# Adjusting pressure to reach a target shortest interatomic distance in Ga2O3 (corundum)

For Ga2O3 (corundum), the pressure is varied until the shortest interatomic distance comes to 1.936 Å within 0.004 Å, with each run calculated by PBE in the unnamed code. The available settings are 0, 4.5, 9 and 30 GPa, and runs at settings in between are not possible.

A first run at 0 GPa comes out at 1.952 Å. So far the result is too high. It is known that pressure usually brings the atoms closer together. Following this, the search moves to 9 GPa and obtains 1.926 Å. A straight line through the last two runs reaches the target at about 5.5 GPa. The nearest available setting is 4.5 GPa, which gives 1.938 Å. The search is complete after three runs, since the value meets the tolerance.